Selecting from crystals that contain indium by longitudinal speed of sound

The question is this. Which of 11 crystals that contain indium has a longitudinal speed of sound of 6.779 km/s, within 0.070 km/s? The longitudinal speed of sound is calculated for one candidate at a time, with PBE in GPAW. We begin with known results. Earlier calculations provide the volume per atom of each candidate, as listed below.

\begin{tabular}{lr}
\hline
candidate & volume per atom (Å³) \\
\hline
AlInO3 (R-3c) & 10.312 \\
Al3InAs4 (P-43m) & 24.876 \\
InAs (rock salt) & 23.631 \\
In2BP3 (I-4m2) & 20.711 \\
GaInSb2 (P-4m2) & 33.038 \\
In2CdSe4 (spinel) & 27.476 \\
In4Sb3As (P-43m) & 34.370 \\
NaSrIn3P4 (P-43m) & 28.285 \\
AlGaInAs3 (P3m1) & 25.602 \\
AlIn2Sb3 (I-4m2) & 33.906 \\
Al2InSbAs2 (I-4m2) & 27.557 \\
\hline
\end{tabular}

Earlier results suggest a rule that holds for crystals that contain indium. Where the volume per atom is larger, the longitudinal speed of sound is mostly lower. We follow this rule in choosing candidates.

The search starts with GaInSb2, which gives 3.628 km/s. The result lies below the target. We therefore turn to a crystal with a smaller volume per atom: AlInO3, at 10.312 Å³. Its value is 6.763 km/s. The search is complete after two runs. This is the crystal sought.